We search 15 sheets that contain manganese for a crystal with an ionisation energy of 4.917 eV, accepting deviations up to 0.070 eV. Each candidate is calculated separately with PBEsol in VASP. The following table lists the band gap of each candidate, as known from earlier calculations.

| candidate | band gap (eV) |
|---|---|
| MgMnH4O4 | 0.148 |
| MnCdCl4 | 1.873 |
| MnNi2Cl6 | 0.532 |
| MnBiSbTe4 | 0.356 |
| MnBr2 | 1.326 |
| MnCdBr4 | 1.571 |
| MnCdBr3Cl | 1.661 |
| MnBiSbS4 | 0.571 |
| MnBiSbSe4 | 0.330 |
| MgMnBr4 | 1.600 |
| MnCdBr2Cl2 | 1.798 |
| MnNiCl4 | 0.317 |
| MnGeP2S6 | 0.788 |
| MnBi2Se4 | 0.555 |
| MnGeP2Se6 | 0.512 |

The choice of candidate follows a trend seen in earlier results for sheets that contain manganese: where the band gap is larger, the ionisation energy is mostly higher as well.

We begin with MgMnBr4, and the calculation gives 5.927 eV. This is too high, so the next candidate should have a smaller band gap. We choose MnBr2, whose band gap is 1.326 eV, and obtain 5.837 eV. Because the last result is too high, we move to MnBiSbS4, whose band gap of 0.571 eV is smaller. The calculation yields 5.208 eV. The straight line through the last two results hits the target near 0.222 eV in band gap. Of the crystals left, MgMnH4O4 is nearest, with 0.148 eV. It comes out at 1.568 eV. From the last two results on a straight line, the target lies at about 0.537 eV in band gap. The run on MnNi2Cl6 (0.532 eV) gives 6.027 eV. By a straight line through the last two results, the target lies near a band gap of 0.436 eV. MnGeP2Se6 comes closest among the rest (0.512 eV) and gives 4.955 eV. That agrees with the target of 4.917 eV closely enough, so this is the crystal in question, and the search stops.